The target is an electron affinity of 6.8 eV, with a tolerance of 0.1 eV. There are 13 films with (001) faces to choose from. Each electron affinity comes from a PBE calculation in Quantum ESPRESSO.

The following values of the band gap were calculated earlier. There is one per candidate.

```
candidate	crystal structure	film	band gap (eV)
TiO2(001)	C2/m	6.3 Å	2.540
NiWO4(001)	P2/c	7.4 Å	0.479
K2SnTe3(001)	Cmce	4.4 Å	1.462
MgSiO3(001)	C2/m	11.1 Å	2.610
SrMoO4(001)	I4_1/a	12.2 Å	3.628
BiAsO4(001)	I4_1/a	11.9 Å	2.439
ZnF2(001)	rutile	7.9 Å	3.544
MgO(001)	rock salt	4.3 Å	3.291
Sc2AlN3(001)	Immm	9.2 Å	0.956
MgS(001)	rock salt	7.8 Å	2.750
Ti3S2O4(001)	–	9 Å, S at the surface	0.637
YVO4(001)	I4_1/a	5.7 Å	3.088
VMnO4(001)	P2_1/c	4.9 Å	0.898
```

Earlier results for films with (001) faces show a trend. Those with a larger band gap mostly have a smaller electron affinity. This trend guides the choice of candidates.

The first candidate is MgO(001). Its electron affinity comes out as 2.0 eV.

This lies below the target. Next is Ti3S2O4(001), whose band gap is smaller, at 0.637 eV. Its result is 5.5 eV.

The value is too low. The next crystal, NiWO4(001), has a smaller band gap of 0.479 eV. The result is 6.8 eV.

This matches the target of 6.8 eV within the tolerance. The search ends with this crystal.